The aim was to find the share of Te replaced by Se at which Bi2Te2S (R-3m) attained a lattice parameter a of 7.07 Å within 0.01 Å. Calculations were performed with HSE06+D3 in VASP. Only the settings 0, 25, 50, 75 and 100 % were available for the calculations.

The first run, at 0 %, gave 7.34 Å.

An extreme setting was used first, and its result was too high. This left settings on one side only. Of these, 50 % was calculated next, with a result of 7.19 Å.

Drawing a straight line through the last two points gave an estimate of about 90 %. The nearest available setting was 100 %, which gave 7.07 Å.

The run at 100 % gave 7.07 Å, which met the target of 7.07 Å, after three runs in total.